# Strain normal to the plane of AlBN2 (P-4m2) as a function of biaxial strain in the (110) plane

The question addressed is at which biaxial strain in the (110) plane the strain normal to the plane of AlBN2 (P-4m2) comes to 1.77 %, within 0.20 %. It is answered with PBEsol calculations in Quantum ESPRESSO 7.5. Calculations can be carried out at -2, -1, +1 and +2 % and at no other settings.

The search is started at +2 %, where −1.93 % is obtained. The value obtained so far is too low. Since a crystal that is stretched in a plane usually gets thinner across it, +1 % was run next, and −0.95 % was obtained. A linear estimate from the last two runs places the target at about −1.8 %. The run is made at −2 %, the nearest available setting, and gives 1.81 %. The tolerance is met, and the search is concluded after three runs.